The band gap of HfTi3O8 (C222) should come to 2.206 eV, within 0.009 eV. The question is which biaxial strain in the (100) plane achieves this, and LDA calculations in Quantum ESPRESSO 7.5 settle it. Before these calculations, the structures had already been relaxed with PBEsol. The calculations could be run only at -3, -1.5, 0, +1.5 and +3 %.

The first run, at -3 %, gives 2.078 eV.
Starting at one end of the range gave a value below the target. The search can now only go in one direction. It continues with 0 %. The result there is 2.211 eV.
The value falls within the tolerance. With two runs, the search is complete.
By interpolation, the value would hit 2.206 eV exactly at roughly -0.11 %.